We search for the biaxial strain in the (100) plane at which the maximum zone-centre phonon frequency without LO shift of WSi2 (I4/mmm) equals 474 cm⁻¹ within 2 cm⁻¹, using PBE in GPAW. Runs can only be done at -2.25, -1.5, -0.75 and 0 %. Nothing in between is available.

The search begins at 0 %, with a result of 435 cm⁻¹.

Run 1 was at an end of the available range. The value was too low. The search continues on the one remaining side. Setting -0.75 % gives 448 cm⁻¹.

A straight line through the two latest runs crosses the target at about -2.25 %. The run at -2.25 %, nearest to this, gives 473 cm⁻¹.

That is close enough to the target of 474 cm⁻¹, so the search stops here after three runs.

Each run described in this section is given in the table, ordered by when it was made.

| strain (%) | max. phonon at Γ, no LO shift (cm⁻¹) |
|---|---|
| 0 | 435 |
| -0.75 | 448 |
| -2.25 | 473 |